This entry records a search among 13 films that contain sulfur for an electron affinity of 3.879 eV, within 0.070 eV. I run LDA in CP2K 2026.2 for one candidate at a time. The geometries come from an earlier relaxation with PBE. Earlier calculations give the following band gap for the candidates:

```
candidate          crystal structure    film  band gap (eV)
Na2S(010)                       Pnma  10.8 Å           1.56
Cd4HgS5(11-20)                   R3m   6.3 Å           1.41
Al2CS(11-20)                     R3m  13.8 Å           0.75
CuAsS(010)                      Pnma   5.7 Å           0.87
Na2Bi2TeS3(010)                   Cm   6.3 Å           0.36
TiSnS4(110)                     Imma   7.6 Å           0.51
GaCuSeS(010)                      Cc   3.9 Å           1.91
BiSbTe2S(010)                   C2/m   8.4 Å           0.83
ZnHg4S5(11-20)                   R3m   8.3 Å           0.88
Zn5Te2Se2S(11-20)                R3m   6.2 Å           1.77
ZnCdHgS3(11-20)                 P3m1   4.1 Å           1.87
In2CS(11-20)                     R3m   5.8 Å           0.32
MgPbSeS(11-20)                   R3m   4.0 Å           2.27
```

For films that contain sulfur, earlier results suggest that the electron affinity is mostly smaller when the band gap is larger. I pick the next candidate with this in mind. Starting with ZnHg4S5(11-20), I obtain an electron affinity of 4.952 eV. To bring the value down I go to a larger band gap: Zn5Te2Se2S(11-20) at 1.77 eV gives 3.889 eV. That matches the target of 3.879 eV, so the search ends here after two runs.